To identify the biaxial strain in the (0001) plane giving a mean nearest-neighbour distance of 1.9472 Å (tolerance 0.0020 Å) for WMoB4 (P-3m1), we performed MACE-MPA-0 calculations in MACE at several settings. Runs are available at -1.2, 0, +1.2 and +2.4 % and at no other settings.

A calculation at 0 % gives a value of 1.9419 Å. Because stretching a crystal usually moves its atoms apart, a result that is too low points towards +2.4 %. The calculation at that setting gives 1.9650 Å.

Since the target is bracketed by the runs at 0 % and +2.4 %, the next calculation was made at +1.2 %, within this interval, and yields 1.9535 Å. Although the target of 1.9472 Å is bracketed by the results for the adjacent settings 0 % and +1.2 %, both lie outside the tolerance. Of the two, 0 % gives the closer value, 1.9419 Å. Linear interpolation suggests that the target would be reached at roughly +0.5 %.